Using UPET with PET-OMat-S, we determined which thickness of a film with (101) faces brings the mean nearest-neighbour distance of Zr2Ni (I4/mcm) to 2.6056 Å, allowing a deviation of 0.0040 Å. Runs are available at 4, 6, 8 and 10 Å and at no other settings.

At 4 Å, the calculated value is 2.4948 Å.

Since the first run was made at an extreme setting and the value obtained was too low, the remaining settings all lie on one side. Of these, 6 Å is the next, and it gives 2.6032 Å. This lies within the tolerance, and the search ends here.